Share of Zn replaced by Mg as a means to set the mean nearest-neighbour distance of ZnSe (zinc blende)

This search seeks the share of Zn replaced by Mg at which the mean nearest-neighbour distance of ZnSe (zinc blende) equals 2.471 Å within 0.004 Å, computed with PBEsol in VASP 6.6.1. The accessible settings are restricted to 0, 25, 50, 75 and 100 %.

Starting at 0 % gives 2.441 Å. The opening run at an extreme setting came out too low, which leaves settings on one side only. At 25 %, the value is 2.463 Å.

The last step did not go far enough. The next run, at 50 %, gives 2.483 Å. Settings 25 % and 50 % are neighbours whose results enclose the target of 2.471 Å. Neither is within tolerance, so no setting qualifies. The closest result, 2.463 Å, comes from 25 %. A linear estimate places the target at about 35 %.